Target: an extinction coefficient at 589 nm of 1.79 ± 0.10 for SiSbTe3 (R-3). Setting varied: share of Te replaced by S. Method: rev-vdW-DF2 (shifted to the HSEsol gap), run in VASP 6.6.1. Runs are possible only at the following settings: 0, 33.3, 83.3 and 100 %.

At 100 % the first run gives 0.37. Since the first run sat at one end of the range and came out too low, only the settings on the opposite side are left. 83.3 % is next and gives 0.52. The change was in the right direction but too small, so the next run is further on, at 0 %. It gives 2.46. A linear estimate from the last two runs gives about 29 %. The next run uses the nearest setting, 33.3 %, and gives 1.74. The target 1.79 is met within the tolerance, and the search ends.